The task was to find the isotropic strain at which the energy above the undeformed crystal of KTaO3 (cubic perovskite) reached 22 meV/atom, within 3 meV/atom. This was determined with PBE calculations in the unnamed code. No runs could be made outside the settings -3, -2.4, -1.8, -1.2 and -0.6 %.

The starting point was -1.2 %. The result was 10 meV/atom.

The last result was too low. The next setting, -1.8 %, was chosen on the side indicated by the fact that the energy rises as the crystal is deformed further. It gave 24 meV/atom. This satisfied the target value, 22 meV/atom, within the tolerance. The search was stopped after two runs.